### Setting the lattice thermal conductivity at 300 K of K2S (antifluorite) through the choice of pressure

Using UPET with PET-MAD-S 1.6, we change the pressure for K2S (antifluorite) until its lattice thermal conductivity at 300 K lies within 0.30 W/(m K) of 6.97 W/(m K). You can run the calculation at 0, 1.5, 3 and 6 GPa, but at no other setting.

We start at 1.5 GPa and obtain 6.01 W/(m K). The value falls short of the target. To find the direction, a second run is made at 3 GPa. It gives 7.61 W/(m K). Between the neighbouring settings 1.5 GPa and 3 GPa the result passes 6.97 W/(m K), yet both miss the tolerance. The nearer is 3 GPa at 7.61 W/(m K), and interpolating between them gives roughly 2.4 GPa.